The question here is which biaxial strain in the (001) plane sets the band gap of RuO4 (C2/c) to 4.641 eV, within 0.010 eV, and we answer it with DD-r2SCANH calculations in VASP 6.6.1. The crystal structures come from an earlier relaxation with r2SCAN+D3(BJ). The available settings are -1, 0, +1 and +2 %, and no others.

A first calculation at −1 % gives 4.612 eV. A first result below the target at the outermost setting leaves only one direction open. The search therefore turns to 0 % and finds 4.679 eV. Neither −1 % nor 0 % gives a result within the tolerance, although the target of 4.641 eV lies between them and no setting exists in between. The nearest result belongs to −1 %, with 4.612 eV, and a straight line through both results meets the target at approximately −0.6 %.